I want to find the pressure at which HfSnSe4 (P4/mmm) has a density of 6.966 g/cm³, within 0.020 g/cm³. For this, I run PET-MAD-S 1.6 calculations in UPET 0.3.1. The protocol allows runs at 0, 1, 2 and 4 GPa and at no other settings.

I begin with a run at 0 GPa and obtain 6.859 g/cm³.

So far the value is too low. It is known that pressure raises the density. I therefore choose 1 GPa as the next setting and obtain 6.971 g/cm³. The result lies within the tolerance. I end the search after two runs.